## Locating the biaxial strain in the (001) plane at which Co7Ni (Pmm2) reaches a set density

Question: at which biaxial strain in the (001) plane does the density of Co7Ni (Pmm2) reach 9.315 g/cm³, within 0.020 g/cm³? We answer it with calculations using PBEsol in VASP. The available settings are -1.5, -0.75, 0, +0.75 and +1.5 %. There are no runs at any other setting.

Starting point: -1.5 %, which gives 9.647 g/cm³. We know that stretching a crystal usually lowers its density. With the current value too high, that points to 0 %, and the run there gives 9.476 g/cm³. On a straight line through the last two results, the target sits at about +1.41 %. At +1.5 %, the nearest setting, we get 9.304 g/cm³. That meets the target of 9.315 g/cm³ within the tolerance, which ends the search.